**Setting the mean nearest-neighbour distance of WSeS (single layer) by biaxial strain in its plane**

Which biaxial strain in its plane gives WSeS (single layer) a mean nearest-neighbour distance of 2.431 Å? A deviation of up to 0.002 Å is accepted. The mean nearest-neighbour distance is calculated with Stillinger-Weber in LAMMPS 22 Jul 2025. The choice of setting is limited to -1.5, -0.75, 0, +0.75 and +1.5 %.

The first run, at 0 %, gives 2.441 Å.

Current value: too high. Because stretching a crystal usually moves its atoms apart, we move to -0.75 %. Result: 2.431 Å.

This is within the tolerance. The search ends.